The aim was to find which of 11 crystals that contain germanium had a band gap of 0.5 eV, within 0.1 eV. The band gap was calculated for one candidate at a time with r2SCAN in VASP. The structures used here came from an earlier relaxation with PBE. The table below lists the known mean atomic mass of each candidate.

```
candidate     structure  mean atomic mass (u)
Ge2Pb2Te2SeS       Pmm2                 115.7
GeSn2N4              Pm                  52.3
ZrSi2GeO8          P2/m                  29.0
SnGeSiC            P3m1                  57.9
ZrHfSiGeO8        I-4m2                  41.5
LaGaGe            P-6m2                  93.8
Ni3Si4Ge             R3                  45.1
NiPd2IrGe2        P-4m2                 101.5
SiGeSnN4             Pm                  39.4
PtGe          CsCl type                 133.9
MgGeO2             P3m1                  32.2
```

Among crystals that contain germanium, earlier results had shown that the band gap was mostly smaller where the mean atomic mass was higher. The candidates were picked with this in mind.

For ZrHfSiGeO8, the first candidate, the band gap came out as 5.2 eV. The value was above the target. A higher mean atomic mass was needed, and PtGe, at 133.9 u, gave 0.0 eV. From the last two results, a linear estimate placed the target near a mean atomic mass of 125.0 u. The candidate closest to this, Ge2Pb2Te2SeS with 115.7 u, gave 0.5 eV. The crystal sought had been found, after three runs.